Adjustment of share of Cl replaced by Br for a prescribed lattice parameter a of MgCl2 (single layer)

At which share of Cl replaced by Br does the lattice parameter a of MgCl2 (single layer) reach 3.6778 Å, within 0.0070 Å? This is determined by calculations with PW91 in GPAW 26.7.0. No settings other than 0, 16.7, 66.7, 83.3 and 100 % were considered in the calculations.

A first run is made at 66.7 %. It gives 3.8030 Å. This is too high, and the direction cannot be told from one run, so a second run is made at 83.3 %, giving 3.8400 Å. By a linear estimate from the last two runs, the target lies at about 11 %. The run is made at the nearest available setting, 16.7 %, and gives 3.6965 Å. The last step was in the right direction but insufficient, so the search is continued at 0 %, where 3.6614 Å is obtained. No setting met the tolerance. The target 3.6778 Å lies between the results for the neighbouring settings 0 % and 16.7 %, but neither result falls within the tolerance. The closest result, 3.6614 Å, was obtained with 0 %. A linear interpolation between the two results reaches the target at about 8 %.